Which of these 12 crystals that contain strontium has a volume per atom of 30.0 Å³, within 0.7 Å³? The volume per atom is calculated for one candidate at a time with r2SCAN in VASP 6.6.1.

The mean atomic mass of every candidate is already known and listed below.

```
candidate              mean atomic mass (u)
SrRuO3 (P6_3/mmc)                     47.34
Sr3V2O7 (I4/mmm)                      39.73
SrIF (P4/nmm)                         77.84
Sr3SeS2 (P-3m1)                       67.66
SrZn2As2 (P-3m1)                      73.64
SrS2 (I4/mmm)                         50.58
Ba3SrNb2Al2O12 (I4mm)                 46.57
SrIn2Se4 (Cccm)                       90.45
Sr6GeO8 (Fm-3m)                       48.42
SrCu2As2 (P-3m1)                      72.91
SrCa2Ti3O9 (Amm2)                     30.36
SrMnPb2 (I4/mmm)                     139.24
```

We can use a trend seen before in crystals that contain strontium: a higher mean atomic mass mostly comes with a larger volume per atom. It points to the next candidate. The search opens with SrZn2As2, whose volume per atom is 22.4 Å³. Since the result is too low, we turn to SrIn2Se4, which has a higher mean atomic mass (90.45 u). It gives 29.8 Å³. This crystal meets the target, and we stop.